# Which biaxial strain in the (0001) plane gives the target in-plane stress for SnS2 (CdI2 type)

The target was an in-plane stress of 1.37 GPa for SnS2 (CdI2 type), with a tolerance of 0.20 GPa, and the setting to find was the biaxial strain in the (0001) plane. All runs used LDA in VASP. The set of settings open to calculation was -1, -0.5, +0.5 and +1 %, and nothing else.

My first run was at +0.5 %. It gave 0.74 GPa. With the result too low, I used the fact that more stretching needs more tensile stress to pick the side of the next step. +1 % gave 1.45 GPa. That matched the target of 1.37 GPa within the tolerance, so I stopped.